We ask at which thickness of a film with (110) faces the ionisation energy of InSb (zinc blende) reaches 4.818 eV, within 0.010 eV. We answer this with PBEsol calculations in GPAW. Calculations are available only at 4.6, 9.2, 13.8 and 18.4 Å.

At 13.8 Å, the first calculation yields 4.548 eV. The first value is too low. To learn which way to move, we run at 4.6 Å. This gives 4.821 eV. This agrees with the target within the tolerance, and the search ends.